# Search among crystals that contain tin for a target mean nearest-neighbour distance

Objective: a mean nearest-neighbour distance of 2.0915 Å ± 0.0300 Å among 10 crystals that contain tin. Method: CHGNet 0.3.0 in the chgnet package, one candidate per run.

The table below gives the mean atomic mass of every candidate, known in advance.

| candidate | structure | mean atomic mass (u) |
|---|---|---|
| SnPb2Te2Se | Imm2 | 145 |
| Sn2TeS3 | C2 | 77 |
| MgMn6Sn6 | P6/mmm | 82 |
| HfSn3O8 | P2/m | 55 |
| SnSiO4 | Pmn2_1 | 35 |
| Ba2ZrSnO6 | P4/mmm | 58 |
| MnCu2SnSe4 | Pmm2 | 77 |
| Li2SnO2 | P-3m1 | 33 |
| SiSn | P-3m1 | 73 |
| SnPbO3 | cubic perovskite | 75 |

Guiding rule, from earlier results for crystals that contain tin: the mean atomic mass and the mean nearest-neighbour distance mostly rise together, so a higher mean atomic mass points to a larger mean nearest-neighbour distance.

1. The search begins with MgMn6Sn6, for which the result is 2.7570 Å.
2. The result is too high. SnSiO4, with a lower mean atomic mass (35 u), follows and gives 1.8744 Å.
3. A straight line through the two latest points meets the target near a mean atomic mass of 47 u, so HfSn3O8 (55 u) is chosen. Result: 2.0903 Å.

This is the crystal that was looked for, and the search ends.